## Searching among crystals of the Cu3Au type that contain germanium for a target lattice parameter a

The task is to find, among 10 crystals of the Cu3Au type that contain germanium, a crystal whose lattice parameter a is 4.126 Å to within 0.020 Å. Candidates are computed one by one with PET-OMat-S in UPET. We already have the mean atomic mass for all candidates. These values are listed here.

```
candidate,mean atomic mass (u)
Ru3Ge,94.0
Fe3Ge,60.0
Ta3Ge,153.9
Ag3Ge,99.1
Ni3Ge,62.2
Ga3Ge,70.4
Nb3Ge,87.8
V3Ge,56.4
Rh3Ge,95.3
Mn3Ge,59.4
```

For crystals of the Cu3Au type that contain germanium, previous results suggest that the lattice parameter a is mostly larger where the mean atomic mass is higher. The choice is guided by this.

For the first candidate, Fe3Ge, the calculation gives 3.633 Å.

Too low. The next candidate, Rh3Ge, has a higher mean atomic mass (95.3 u) and gives 3.842 Å.

From a straight line through the last two results, the target should lie at a mean atomic mass of about 143.3 u. Among the remaining crystals, Ta3Ge is closest with 153.9 u. Its result is 4.111 Å.

This is the crystal we were looking for, and the search ends here.